# Finding the pressure that gives Ge8Te3Se2S3 (C2/m) a desired lattice parameter a

This section seeks the pressure at which Ge8Te3Se2S3 (C2/m) attains a lattice parameter a of 26.25 Å, to within 0.04 Å, using SevenNet-l3i5 as implemented in SevenNet. Calculations are available only at 0, 1.5, 3, 4.5 and 6 GPa, so the answer can be given only in terms of these settings.

A first calculation at 0 GPa gives a value of 26.78 Å. The present value is too high. Given that pressure usually shortens the lattice parameters, the appropriate step is towards 1.5 GPa, and the run at that setting returned 26.45 Å. A linear estimate from the two latest runs gives about 2.4 GPa for the target, and the nearest available setting, 3 GPa, produces 26.23 Å. No further calculation is required, as this result already lies within the tolerance.

For reference, the table that follows lists every run discussed so far, arranged in the sequence in which it was performed.

| pressure (GPa) | a (Å) |
|---|---|
| 0 | 26.78 |
| 1.5 | 26.45 |
| 3 | 26.23 |